Among 10 crystals of space group P-62m that contain germanium, is there one whose density comes to 15.611 g/cm³, within 0.400 g/cm³? The density of each candidate is worked out in turn, using PET-OMat-S in UPET. The candidates and their known values of mean atomic mass are these:

| candidate | mean atomic mass (u) |
|---|---|
| Cs3NbAl2Ge3 | 85 |
| ScAgGe | 75 |
| Pt6Si2Ge | 144 |
| Pt2Ge | 154 |
| ScRuGe | 73 |
| Ti3Ir3Si2Ge | 94 |
| Zr3Co3SiGe2 | 69 |
| FeRhGe | 77 |
| Ti3Nb3SiGe2 | 66 |
| VFeGe | 60 |

Among crystals of space group P-62m that contain germanium, a higher mean atomic mass has usually gone hand in hand with a higher density. That pattern steers the search.

The first candidate is Ti3Nb3SiGe2, with a density of 6.700 g/cm³. To bring the value up, the next choice has a higher mean atomic mass: Pt6Si2Ge, at 144 u, giving 15.709 g/cm³. That settles it: this is the crystal that meets the target of 15.611 g/cm³.